Calculations with PBEsol in GPAW, done one candidate at a time, were used to find which of 15 crystals that contain zinc has a band gap of 0.44 eV, within 0.06 eV. Known formation energies from earlier calculations, per candidate:

| candidate | structure | formation energy (eV/atom) |
|---|---|---|
| LuTaZnPt | P4mm | −0.400 |
| ZnHgPbTe3 | Imm2 | −0.173 |
| ZnSnBi2 | R3m | 0.109 |
| MgZn3S4 | Pm | −0.967 |
| Zn2InCuS4 | I-42m | −0.672 |
| CaZnSnSe4 | Aem2 | −0.805 |
| ZnFeTe2 | Pmmm | 0.081 |
| Zn4TeS3 | Cm | −0.665 |
| ZnHgSe2 | P6_3mc | −0.417 |
| Zn5CdP4 | P-42m | 0.048 |
| Mg14ZnSb | P-6m2 | −0.031 |
| Zn2SnPbSb2As2 | C2 | 0.000 |
| Mg2Zn4Te3Se3 | P3m1 | −0.654 |
| MgZn2Se3 | Imm2 | −0.840 |
| ZnCd7S8 | P3m1 | −0.652 |

Among crystals that contain zinc, a higher formation energy has mostly gone with a smaller band gap in earlier results, so the search uses that.

1. First candidate: ZnFeTe2, with a band gap of 0.00 eV.
2. Below target, so the next candidate has a lower formation energy: ZnHgPbTe3 at −0.173 eV/atom. It gives 0.45 eV.

That is close enough to 0.44 eV to be within the tolerance, so this crystal is the one sought.